**Adjustment of the mean nearest-neighbour distance of TiSnSe4 (single layer) by variation of the biaxial strain in its plane**

Sought is the biaxial strain in its plane at which TiSnSe4 (single layer) has a mean nearest-neighbour distance of 2.615 Å (within 0.001 Å). Calculations with PBE in CP2K 2026.2 are used for this. Runs may be carried out at -1.6, -0.8, 0, +0.8 and +1.6 %, and at no other settings.

A starting run at 0 % yields 2.621 Å. Because stretching a crystal usually moves its atoms apart, a value that is too high indicates on which side the next setting should lie. The setting -1.6 % was taken and yielded 2.609 Å. About -0.80 % is obtained as a linear estimate from the last two runs. -0.8 % is the nearest setting available, and 2.615 Å is found there. Since the tolerance is satisfied, the search stops at this point, after three runs.

For reference, all runs are collected below in the order in which they were made.

| strain (%) | mean nearest-neighbour distance (Å) |
|---|---|
| 0 | 2.621 |
| -1.6 | 2.609 |
| -0.8 | 2.615 |